Goal: a band gap of 6.9 eV (within 0.1 eV) for SrSiO3 (cubic perovskite), reached by changing the pressure. Calculations were done with DD-r2SCANH in VASP. All calculations started from structures that had been relaxed with r2SCAN. Only the settings 0, 5, 10 and 15 GPa were available for the runs.

The search began at 0 GPa. The result was 6.3 eV. After the first run at the end of the range gave too low a value, the only settings left were on one side of it. We ran 5 GPa next. The result was 6.6 eV. A straight line through the last two runs reached the target at about 10.0 GPa. The nearest available setting was 10 GPa, which gave 7.0 eV. This was within the tolerance, so the search ended after three runs.